# Finding the strain along [0001] under uniaxial stress that gives Al4Ni3Pt (R3) a specified transverse strain

This problem asks for the strain along [0001] under uniaxial stress that brings the transverse strain of Al4Ni3Pt (R3) to 0.17 %, within 0.03 %. Each run is a PBEsol calculation in VASP. Runs are possible at -1, -0.5, +0.5 and +1 %, and at no intermediate or other setting.

A first run is made at +0.5 %. It gives −0.16 %. The current value is too low. It is known that a crystal that is stretched in one direction usually shrinks across it, so the search continues with −0.5 %, which yields 0.16 %. This lies within the tolerance of the target value, and no further runs are needed.